The aim is to identify which of 12 crystals that contain oxygen has a density of 5.332 g/cm³, within 0.200 g/cm³. The density is calculated for one candidate at a time with LDA+U in VASP. The mean atomic mass is known for all candidates, as shown in the table.

| candidate | structure | mean atomic mass (u) |
|---|---|---|
| PbSO | P4/nmm | 85.09 |
| BaHf2PbO6 | P4/mmm | 79.75 |
| MoO2 | P4_2/mnm | 42.65 |
| Sc2Ti2O7 | C2/m | 27.06 |
| GeSO | P4/nmm | 40.23 |
| LaAlAg2O4 | C2/m | 55.70 |
| TiWO5 | I4mm | 44.53 |
| WSiO5 | I4mm | 41.70 |
| ScMn2BiO6 | R3 | 45.98 |
| WO2 | P4_2/mnm | 71.95 |
| SiO2 | P4_2/mnm | 20.03 |
| SrTiO3 | cubic perovskite | 36.70 |

For crystals that contain oxygen, earlier results indicate that the density is mostly higher where the mean atomic mass is higher. The candidates are chosen on this basis.

The search begins with MoO2, giving 6.236 g/cm³. As the last result is too high, SrTiO3, with a lower mean atomic mass (36.70 u), was calculated next and gave 5.208 g/cm³. This crystal reproduces 5.332 g/cm³ within the tolerance and is therefore the one that was looked for.